**Finding a crystal with a target band gap among crystals of three elements**

Among 10 crystals of three elements, we look for a band gap of 5.98 eV within 0.20 eV, calculating one candidate after another with DD-PBE0 in VASP 6.6.1. Before these calculations, all structures were relaxed with a different method, r2SCAN.

The following table gives the known mean atomic mass for all candidates.

\begin{tabular}{lrr}
\hline
candidate & structure & mean atomic mass (u) \\
\hline
GaAlAs2 & Pmn2\_1 & 62 \\
Ga2TeS2 & I4\_1md & 66 \\
HfPbO3 & P6\_3/mmc & 87 \\
Zn2HgS3 & R3m & 71 \\
LaAlO3 & R-3c & 43 \\
Ca2AuN & R3m & 73 \\
MgBeSe2 & P-4m2 & 48 \\
SiGeO4 & Cmmm & 27 \\
Al2TeSe4 & I4/m & 71 \\
Zn2BeS3 & R3m & 39 \\
\hline
\end{tabular}

Among crystals of three elements, a higher mean atomic mass has mostly gone with a smaller band gap in earlier results, and the search uses this as a guide. The calculation for Ga2TeS2, the first candidate, yields a band gap of 3.11 eV. Since the value is below the target, we turn to Zn2BeS3, with a lower mean atomic mass of 39 u. It returns 4.18 eV. The result falls short of the target. We move to a lower mean atomic mass and take SiGeO4 (27 u), which yields 6.10 eV. That meets the target of 5.98 eV within the tolerance. The search ends here, after three runs.